## Al3CoCu3 (Imm2): control of the density by variation of the biaxial strain in the (100) plane

Runs at different values of the biaxial strain in the (100) plane were performed with PBEsol in VASP 6.6.1 in order to bring the density of Al3CoCu3 (Imm2) to 6.16 g/cm³, within 0.01 g/cm³. Only the settings 0, +0.75, +1.5 and +2.25 % could be sampled in the runs.

At 0 %, a value of 6.31 g/cm³ is obtained.
It is known that stretching a crystal usually lowers its density. With the value so far too high, +0.75 % was therefore calculated next, giving 6.27 g/cm³.
A straight line through the last two results reaches the target at about +2.81 %. The nearest available setting, +2.25 %, gives 6.17 g/cm³.
The result therefore agrees with the target of 6.16 g/cm³ within the tolerance, so no further runs were made. In total, three runs were required.